We ask at which biaxial strain in the (001) plane the mean nearest-neighbour distance of HfCoNiSi2 (Cccm) reaches 2.356 Å within 0.002 Å, and answer this with MACE-MPA-0 calculations in MACE 0.3.16. We compute this quantity only at -1.2, 0, +1.2 and +2.4 %.

The first run, at 0 %, gives 2.372 Å. With the current value too high, we turn to -1.2 %, because stretching a crystal usually moves its atoms apart. This run yields 2.357 Å. The result meets the tolerance, and no further runs are needed.